A search was made for the pressure that brought the volume per atom of LaC2 (I4/mmm) to 15.75 Å³, within 0.06 Å³, using calculations with r2SCAN+D4 in VASP. Only the settings 0, 2, 4, 6 and 8 GPa were accessible to the calculations.

A first calculation was carried out at 0 GPa and gave 16.94 Å³. The current value was too high, and because pressure lowers the volume per atom, the search turned to the side this implied. At 4 GPa the result was 16.30 Å³. Drawing a straight line through the two most recent results gave an estimate of about 7.4 GPa. At 8 GPa, the nearest setting available, the value was 15.77 Å³. This value satisfied the tolerance set for the target, and the search finished after three runs in total.